We seek the strain along [001] under uniaxial stress at which GaInP2 (P-4m2) has a phonon-limited hole mobility at 300 K along the stress of 240.9 cm²/(V s) (tolerance 2.0 cm²/(V s)). The phonon-limited hole mobility at 300 K along the stress is calculated with r2SCAN, using VASP. For the mobility, the bands were fitted to HSE06 in VASP, and the electron–phonon couplings come from a GGA in Quantum ESPRESSO. The runs are restricted to -1, -0.5, 0, +0.5 and +1 %, and no other settings are available.

A first calculation at 0 % yields 226.9 cm²/(V s). Too low, but the direction cannot be judged from one point. A second run at -0.5 % gives 214.5 cm²/(V s).

Linearly, the target would lie at about +0.56 %. The closest setting available is +0.5 %. It gives 234.9 cm²/(V s). A straight line through the two latest results meets the target near +0.79 %, so the next run is at +1 %: 240.1 cm²/(V s). The result agrees with the target of 240.9 cm²/(V s) within the tolerance, so no further runs are needed.